Which of these 12 crystals of space group Pm has a mean nearest-neighbour distance of 1.87 Å, to within 0.04 Å? We find out by calculating candidates one after another with PET-MAD-S 1.6 in UPET 0.3.1. Here is the known mean atomic mass for every candidate.

| candidate | mean atomic mass (u) |
|---|---|
| Pd6Pt2Si7Ge | 81 |
| AlB3N4 | 14 |
| Mg3Zn5O8 | 33 |
| NbW2MoSi6Ge2 | 73 |
| TaNbP2O10 | 35 |
| Ge3Sn3N8 | 49 |
| NaLaZnCd3P4 | 69 |
| NbMo3As4 | 85 |
| AlIn2Sb2As | 96 |
| PdPtIr2Si4 | 100 |
| Ti3IrSi4 | 56 |
| TiPt3Si4 | 93 |

Among crystals of space group Pm, those with a higher mean atomic mass mostly have a larger mean nearest-neighbour distance as well, judging by earlier results. That shapes which candidate we try.

The first candidate is AlIn2Sb2As, and its mean nearest-neighbour distance comes out at 2.63 Å.

That is too high, so we move to a crystal with a lower mean atomic mass: Ge3Sn3N8, at 49 u. It gives 1.89 Å.

The search is done, since this crystal is the match. Total: two runs.